## Mean nearest-neighbour distance of TaNbC2 (P-6m2) as a function of biaxial strain in the (10-10) plane

The aim is to find the biaxial strain in the (10-10) plane at which TaNbC2 (P-6m2) has a mean nearest-neighbour distance of 2.280 Å, within 0.001 Å. Method: PET-OMat-S in UPET. Runs are possible only at the following settings: 0, +0.75, +1.5 and +2.25 %.

A run at 0 % yields 2.273 Å. +1.5 % comes next, because stretching a crystal usually moves its atoms apart and the value so far is too low. It gives 2.285 Å.

A straight line through the last two runs reaches the target at about +0.87 %. The nearest available setting is +0.75 %, which gives 2.280 Å. This is within the tolerance of the target, so the search ends.